Which of 10 crystals of space group Cm has an effective electron mass of 0.040 mₑ, within 0.010 mₑ? The effective electron mass is calculated for one candidate at a time with PBE+D3(BJ) in CP2K 2026.2. Before these calculations, the structures had been relaxed with a different method, PBEsol.

Previous calculations have determined the minimum direct gap of each candidate. These values are collected in the table below.

```json
[
  {"candidate": "AlGaIn2O6", "minimum direct gap (eV)": 1.582},
  {"candidate": "AlGaSe3", "minimum direct gap (eV)": 0.941},
  {"candidate": "ZnCd3HgTe5", "minimum direct gap (eV)": 0.476},
  {"candidate": "SiGeSnN4", "minimum direct gap (eV)": 1.258},
  {"candidate": "ZnAl4CdO8", "minimum direct gap (eV)": 2.058},
  {"candidate": "MgZn2CdO4", "minimum direct gap (eV)": 0.889},
  {"candidate": "Rb2Ge2I3Br3", "minimum direct gap (eV)": 0.490},
  {"candidate": "AlGaIn4P6", "minimum direct gap (eV)": 1.033},
  {"candidate": "Ga5As2P3", "minimum direct gap (eV)": 1.217},
  {"candidate": "AlGaInP3", "minimum direct gap (eV)": 1.692}
]
```

The choice of candidates is guided by earlier results for crystals of space group Cm: there, a larger minimum direct gap mostly comes with a larger effective electron mass.

1. The first calculation is for AlGaIn2O6. Its effective electron mass comes out as 0.229 mₑ.
2. The result is above the target. The search therefore moves to a crystal with a smaller minimum direct gap, MgZn2CdO4 (0.889 eV), which gives 0.173 mₑ.
3. To bring the value down, the next candidate should have a smaller minimum direct gap. The choice is ZnCd3HgTe5, at 0.476 eV, which gives 0.044 mₑ.

The search is complete after three runs, because this crystal matches the target within the tolerance.